The question is which of 11 crystals of two elements has a minimum direct gap of 1.7 eV, within 0.2 eV. The minimum direct gap is calculated with MS2 in GPAW, one candidate at a time. Geometries come from a separate, earlier relaxation with PBEsol.

The mean atomic mass of each candidate is already known and listed below.

| candidate | mean atomic mass (u) |
|---|---|
| Sc2O3 (C2/m) | 27.6 |
| SrO (rock salt) | 51.8 |
| Na3As (P6_3/mmc) | 36.0 |
| GaN (wurtzite) | 41.9 |
| ZnTe (P6_3mc) | 96.5 |
| CsCl (rock salt) | 84.2 |
| SiO2 (P4_12_12) | 20.0 |
| MgS (P6_3mc) | 28.2 |
| CdTe (P6_222) | 120.0 |
| KF (rock salt) | 29.0 |
| SiO2 (I4_1/amd) | 20.0 |

The choice is guided by earlier results for crystals of two elements: in these, a higher mean atomic mass mostly comes with a smaller minimum direct gap.

1. The first candidate is SiO2 (P4_12_12), with a minimum direct gap of 6.0 eV.
2. The value is too high, which points to a higher mean atomic mass. The next candidate, CsCl at 84.2 u, gives 5.7 eV.
3. A value that is too high calls for a higher mean atomic mass, so CdTe, whose mean atomic mass is 120.0 u, is calculated next, giving 0.5 eV.
4. A value that is too low calls for a lower mean atomic mass, so ZnTe, whose mean atomic mass is 96.5 u, is calculated next, giving 1.6 eV.

This crystal is the one sought, which ends the search after four runs.